**Tuning the mean nearest-neighbour distance of Cs6InAs3 (P2_1/m) by share of Cs replaced by K**

For Cs6InAs3 (P2_1/m), the share of Cs replaced by K is sought at which the mean nearest-neighbour distance comes to 3.17 Å, with a tolerance of 0.01 Å. Each run uses PET-OMat-S as implemented in UPET. The available runs are restricted to the settings 0, 25, 41.7, 75 and 100 %.

Starting at 75 %, the calculation returns 3.15 Å. As the value is too low and its dependence on the setting is not yet known, the next run is placed at 25 %. It gives 3.21 Å. The target lies between the results at 25 % and 75 %, so the next run is at 41.7 %, between the two. It gives 3.17 Å. The value is within the tolerance of the target, so the search stops here, after three runs in total.